**Finding a target mean nearest-neighbour distance for Ga2InN3 (Cmc2_1) by varying the share of N replaced by As**

Using PBE in VASP, we calculate the mean nearest-neighbour distance of Ga2InN3 (Cmc2_1) at several settings of the share of N replaced by As, looking for the one that gives 2.06 Å within 0.02 Å. Runs are available at 0, 16.7, 50, 83.3 and 100 % and at no other settings.

We start at 0 % and get 2.00 Å. The value from the first run, made at the end of the range, is too low. The remaining settings all lie on one side, so 50 % comes next. It yields 2.16 Å. A linear estimate from the last two runs points to about 19 %. The nearest setting available is 16.7 %, and there the result is 2.05 Å. This lies within the tolerance, so we are done.